Target: a density of states near the Fermi level of 0.404 states/eV per atom for WC (WC type), within 0.005 states/eV per atom. Variable: thickness of a film with (11-20) faces. Method: PBE in Quantum ESPRESSO 7.5. Runs can be made only at 5.8, 7.3, 8.8 and 10.2 Å. Settings in between cannot be run.

At 8.8 Å, the first run gives 0.392 states/eV per atom. Too low. A single run cannot tell which way to go. The next run is at 5.8 Å: 0.593 states/eV per atom. The target lies between the results at 5.8 Å and 8.8 Å. The next run is at 7.3 Å, between them. It gives 0.404 states/eV per atom. The target was 0.404 states/eV per atom. This result is within the tolerance, so the search ends.